The question is at which biaxial strain in the (001) plane the volume per atom of Sc3InN4 (C2/c) reaches 11.89 Å³, within 0.05 Å³. We answer it with r2SCAN calculations in VASP 6.6.1. The settings we can actually compute are -1.5, 0, +1.5 and +3 %, and no others.

We start at +3 % and get 12.32 Å³. The value so far is too high. Since stretching a crystal usually gives it more volume, the next setting to try is +1.5 %, and it gives 12.05 Å³.

The linear estimate from the last two runs is about +0.6 %. The nearest setting we can use is 0 %: 11.78 Å³. Between 0 % and +1.5 %, which are neighbours, the result passes through 11.89 Å³. Still, neither run is within the tolerance. We report 0 % as the closest, at 11.78 Å³. A straight line between the two points gives about +0.6 % for the target.